# Finding the pressure that gives CsO2 (I4/mmm) the wanted lattice parameter c

The question addressed here is at which pressure the lattice parameter c of CsO2 (I4/mmm) reaches 6.917 Å, within 0.020 Å, and calculations with VASP 6.6.1 at the r2SCAN level are used to answer it. Calculations are available only at 0, 2, 4 and 6 GPa, so the answer has to be drawn from these settings.

The first run, at 4 GPa, gives 6.997 Å. The result so far was too high, and since pressure usually shortens the lattice parameters, the next run used 6 GPa, which gave 6.913 Å. This lies within the tolerance, and the search ended there.